This section asks one question. What share of O replaced by S gives NaTaO3 (cubic perovskite) a density of 4.7 g/cm³, within 0.1 g/cm³? Runs with SevenNet-l3i5 in SevenNet 0.13.0 settle it. The calculations can be done at 0, 66.7, 83.3 and 100 % only.

The search begins at 100 %, with a result of 4.4 g/cm³.

The search started from an extreme setting. That run gave a value that was too low. All remaining settings therefore lie on one side. The next choice was 83.3 %, which gave 4.7 g/cm³. The result lies within the tolerance. No further runs are needed.